This study seeks the biaxial strain in the (0001) plane that brings the volume per atom of SiGe3 (P3m1) to 22.0 Å³, within 0.1 Å³, by means of SevenNet-0 calculations with SevenNet. The set of settings at which runs were possible comprises -4.5, -3, -1.5 and 0 % and no others.

The search starts at 0 % and returns 22.7 Å³. The value obtained so far is too high. Since stretching a crystal usually gives it more volume, the next run used -3 %, which gave 22.0 Å³. The result agrees with the target of 22.0 Å³ within the tolerance, which concludes the search.